At which pressure does Ca2GeO4 (I4/mmm) have a lattice parameter a of 3.6938 Å? A deviation of up to 0.0060 Å is accepted. The search uses PBEsol calculations run in Quantum ESPRESSO. Calculations can be performed at 0, 5, 10 and 15 GPa and at no other setting.

The search starts at 10 GPa. The result is 3.6570 Å. Status: the value is too low. Known relation: pressure usually shortens the lattice parameters. Next setting: 0 GPa. Result: 3.7400 Å.

Drawing a straight line through the last two runs puts the target at about 5.6 GPa. The run is made at 5 GPa, as close as possible. It gives 3.6951 Å. This matches the target of 3.6938 Å closely enough. The search ends.